The question here is which share of Sr replaced by Ca brings the lattice parameter a of SrMg2 (P6_3/mmc) to 6.37 Å, within 0.01 Å. I ran PET-MAD-S 1.6 in UPET 0.3.1 to find it. The available runs cover 0, 25, 50, 75 and 100 % and nothing in between.

At 25 % the result is 6.44 Å. The value is too high. With a single run I cannot tell the direction, so I make a second run at 50 %, which gives 6.37 Å. That is within the tolerance, so I ended the search here after two runs.